We want to know at which share of O replaced by Se the gap between filled and empty levels of BaWO4 (I4_1/a) comes to 4.279 eV, allowing a deviation of 0.002 eV. Calculations with HSE06 in the unnamed plane-wave code give the answer. You may choose only among 0, 3.12, 6.25 and 12.5 %, since no other settings can be run.

At 0 %, the first run gives a value of 6.420 eV. The first run used a setting at one end of the range, and its value came out too high. Only settings on one side remain, so the next run uses 6.25 %. It gives 4.283 eV. We are closer now, but not yet there. Going further in the same direction, to 12.5 %, yields 4.273 eV. Here the search stops without success. The results for the neighbouring settings 6.25 % and 12.5 % fall on opposite sides of 4.279 eV, and both miss the tolerance. The closer one is 6.25 %, at 4.283 eV. A straight-line estimate between them gives about 8.8 %.